Question: at which biaxial strain in the (001) plane does the volume per atom of Zn2CdS3 (I-4m2) reach 22.398 Å³, within 0.040 Å³? Calculations with PET-OMat-S in UPET 0.3.1 answer it. Runs are available only at -2, -1, 0, +1 and +2 %.

Starting at 0 % gives 22.047 Å³.
The value so far is too low. Since stretching a crystal usually gives it more volume, the next setting is +1 %. It gives 22.222 Å³.
A linear estimate from the last two runs puts the target at about +2.0 %. The next run is at +2 %, the nearest setting. Result: 22.389 Å³.
The run at +2 % gives 22.389 Å³, which meets the target. Total: three runs.